## A target minimum direct gap among crystals that contain aluminium

Which of 12 crystals that contain aluminium has a minimum direct gap of 5.2 eV, within 0.2 eV? We calculate the minimum direct gap for one candidate at a time, with r2SCAN+rVV10 in the unnamed plane-wave code. The geometries are those relaxed with r2SCAN, not with the method used for the values. For all candidates the mean atomic mass is known in advance. Here it is:

\begin{tabular}{lrr}
\hline
candidate & structure & mean atomic mass (u) \\
\hline
Al2Ga3Sb5 & R3m & 87.19 \\
Al2GeO4F2 & Pnma & 25.40 \\
AlIn2Cu3O6 & C2/m & 45.27 \\
Al2Ga3N5 & R3m & 33.32 \\
Al2Ga3P5 & R3m & 41.80 \\
AlGa4Sb5 & R3m & 91.47 \\
Al2Ga3As5 & R3m & 63.77 \\
Al5As2P2N & R3m & 36.07 \\
AlAgO2 & R-3m & 41.71 \\
AlGa2InSb4 & R3m & 96.04 \\
Al2Ga2AsP3 & Cm & 45.16 \\
AlHO2 & Pmn2\_1 & 15.00 \\
\hline
\end{tabular}

Among crystals that contain aluminium, a higher mean atomic mass mostly goes with a smaller minimum direct gap, as earlier results show. This guides our next pick.

AlAgO2 goes first. It gives 3.3 eV.

Below the target. Next comes Al2GeO4F2, with a lower mean atomic mass of 25.40 u. It gives 5.2 eV.

That matches the target of 5.2 eV, and we stop here after two runs.